Finding a crystal with the wanted shear modulus among crystals of space group R3m that contain palladium

Among 11 crystals of space group R3m that contain palladium, we look for a shear modulus of 74.40 GPa, within 3.00 GPa. One candidate at a time, MACE-MPA-0 calculations in MACE give the shear modulus. We start from the formation energy of each candidate, which earlier calculations provide. These values appear in the table below.

```
candidate       formation energy (eV/atom)
Ni2Pd2Rh3                            0.050
MnFe2Co2NiPdPt                       0.035
FeNi2Pd                              0.057
ScTaPd2Sn2                          −0.512
CoNi2Pd                              0.085
CoNi3Pd4                             0.071
Ni2Pd2Pt3                            0.017
Mn3Ni2Pd2                            0.048
CoPdRu2Si8                          −0.303
Co2PdRu2Si10                        −0.337
CoNi4Pd8Pt3                          0.032
```

The choice of candidates follows earlier results for crystals of space group R3m that contain palladium, in which those with a higher formation energy mostly show a higher shear modulus. The first candidate is FeNi2Pd, and its shear modulus comes out as 79.03 GPa. Too high, so we pick CoNi4Pd8Pt3, with a lower formation energy of 0.032 eV/atom, and get 63.14 GPa. The value falls short, and Ni2Pd2Rh3 (formation energy 0.050 eV/atom, which is higher) comes next, giving 95.85 GPa. The result is too high. Next comes MnFe2Co2NiPdPt, whose formation energy is lower at 0.035 eV/atom, and it yields 63.47 GPa. The result is too low. Next comes Mn3Ni2Pd2, whose formation energy is higher at 0.048 eV/atom, and it yields 74.65 GPa. This crystal matches the target of 74.40 GPa, and the search ends.